**A target maximum gap near the Fermi level: choosing among bismuth-doped crystals**

To find which of 9 bismuth-doped crystals has a maximum gap near the Fermi level of 4.157 eV, within 0.100 eV, we run PBEsol calculations in VASP on one candidate at a time.

Each candidate's distance to the site's neighbours is known from earlier calculations and is shown below.

```
candidate   crystal structure                      defect  mean distance to neighbours (Å)
ZrHf3O8                 I-42m  Bi-doped, cell of 24 atoms                            2.196
Mg3TeC                  Pm-3m  Bi-doped, cell of 40 atoms                            3.130
Mg4TeSe3                P-43m  Bi-doped, cell of 32 atoms                            2.846
Cs2SnI6                 Fm-3m  Bi-doped, cell of 36 atoms                            3.051
Si3Sn2C5                  R3m  Bi-doped, cell of 30 atoms                            2.306
SiO2                 P4_12_12  Bi-doped, cell of 24 atoms                            2.102
TiMnO3                    R3c  Bi-doped, cell of 40 atoms                            2.302
RbSn2P3O12                R-3  Bi-doped, cell of 36 atoms                            2.240
HgCdTe2                 P-4m2  Bi-doped, cell of 32 atoms                            3.027
```

In earlier results for bismuth-doped crystals, the maximum gap near the Fermi level mostly falls as the distance to the site's neighbours rises, so a larger distance to the site's neighbours points to a smaller maximum gap near the Fermi level. This guides our choice.

Starting with Bi-doped HgCdTe2, we get a maximum gap near the Fermi level of 0.300 eV. Too low. We pick a crystal with a smaller distance to the site's neighbours, Bi-doped SiO2 (2.102 Å), and get 4.104 eV. That is close enough to the target of 4.157 eV, so this crystal is the answer.